**ZrCu (Cm): setting the volume per atom by strain along [001] under uniaxial stress**

For ZrCu (Cm), runs with MEAM in LAMMPS search for the strain along [001] under uniaxial stress that brings the volume per atom to 17.117 Å³, within 0.020 Å³. At settings other than -4.5, -3, -1.5 and 0 %, no runs can be done.

First run: 0 %, giving 17.313 Å³. Next is -1.5 %, chosen because stretching a crystal usually gives it more volume and the value so far is too high. It gives 17.210 Å³.

A straight line through the last two runs reaches the target at about -2.9 %. The nearest available setting, -3 %, gives 17.106 Å³. The target of 17.117 Å³ is met within the tolerance, and the search is complete after three runs.